For TiSi (Cmmm), we look for the strain along [100] under uniaxial stress that brings the transverse strain to 0.796 %, within 0.080 %. Each setting is calculated with PBEsol, using VASP 6.6.1. Possible runs are restricted to the settings -2, -1, +1 and +2 %.

Run 1 is at +2 %. It gives -0.824 %.

Current value: too low. Because a crystal that is stretched in one direction usually shrinks across it, the search moves toward -1 %. Result: 0.391 %.

A linear estimate through the two latest runs points to about -2.0 %. Taking the nearest setting, -2 %, we obtain 0.798 %.

This is within the tolerance, so the search stops here.

Below is the full list of runs, in the same order as they were made.

```
strain (%)  transverse strain (%)
2                          -0.824
-1                          0.391
-2                          0.798
```